We want the share of Al replaced by Pb at which AlIr (CsCl type) has a density of states near the Fermi level of 0.394 states/eV per atom, within 0.010 states/eV per atom. The calculations for this are done with TM in VASP 6.6.1. One practical point before we go on: calculations can be done only at 0, 3.12, 6.25 and 12.5 %.

The first run, at 6.25 %, gives 0.505 states/eV per atom. The result is too high, but a single run does not show which way to move. A second run at 12.5 % gives 0.568 states/eV per atom. That moved the value away from the target. So we turn around and try 3.12 %, which gives 0.401 states/eV per atom. We have hit the target of 0.394 states/eV per atom closely enough, so no more runs are needed. In total the search took three runs.